The volume per atom of GaInBi2 (R3m) as a function of biaxial strain in the (0001) plane

We searched for the biaxial strain in the (0001) plane that brings the volume per atom of GaInBi2 (R3m) to 34.48 Å³ within 0.07 Å³, calculating each setting with LDA in VASP. Calculations are available only at -1.6, -0.8, 0, +0.8 and +1.6 %, so the answer is limited to these settings.

The search began at +0.8 %, where the value is 34.10 Å³. Given that stretching a crystal usually gives it more volume, a value that is too low points toward +1.6 %, and the run there gave 34.45 Å³. With 34.45 Å³ at +1.6 %, the target of 34.48 Å³ is met, and the search ends after two runs.